# Among crystals of four elements, a crystal with a given longitudinal speed of sound

Here 10 crystals of four elements are searched for a longitudinal speed of sound of 3.6 km/s, within 0.2 km/s, with one candidate at a time calculated by MACE-MPA-0+D3(BJ) in MACE.

Earlier calculations provide the mean nearest-neighbour distance for every candidate, as collected in the following table.

```
candidate          mean nearest-neighbour distance (Å)
HfTiAl4O10 (Amm2)                                1.867
Cd4Hg2SeS5 (P3m1)                                2.556
Al2GaInP4 (P-4m2)                                2.391
CsRbMnF6 (F-43m)                                 2.135
Na2TaNbO6 (Fm-3m)                                2.149
GaIn3Cu4O8 (C2/m)                                1.921
LaScSi2O7 (C2)                                   1.741
La2TiPbO6 (R-3)                                  2.109
LaLuAl2O6 (P-3m1)                                1.941
K2LaLuTe4 (C2/m)                                 3.167
```

Since earlier results for crystals of four elements show a larger mean nearest-neighbour distance mostly going with a lower longitudinal speed of sound, the candidates are chosen accordingly.

For Na2TaNbO6, the first candidate, the result is 7.7 km/s. Too high a result calls for a larger mean nearest-neighbour distance, and K2LaLuTe4, with 3.167 Å, gives 3.0 km/s. With the result below the target, Cd4Hg2SeS5 is chosen for its smaller mean nearest-neighbour distance of 2.556 Å. It gives 3.5 km/s. The crystal thus meets the target within the tolerance, and the search ended.